**The biaxial strain in the (001) plane that gives GeC (zinc blende) a chosen volume per atom**

The target is a volume per atom of 12.216 Å³ for GeC (zinc blende), within 0.030 Å³. The setting to vary is biaxial strain in the (001) plane. Each run uses MACE-MPA-0 in MACE 0.3.16. The settings at which a calculation may be performed are restricted to -2, -1, 0, +1 and +2 %.

The first result is 12.360 Å³. It comes from the run at 0 %. So far the result was too high. It is known that stretching a crystal usually gives it more volume. That pointed to -2 % as the next setting. The run gave 12.089 Å³.

The last two runs give a straight line. That line hits the target at roughly -1.1 %. So the next run is at -1 %. It yields 12.226 Å³. The target is met within the tolerance. That ends the search after three runs.

The next table gathers the runs. Each row is one run, in the order it was made.

```
strain (%)	volume per atom (Å³)
0	12.360
-2	12.089
-1	12.226
```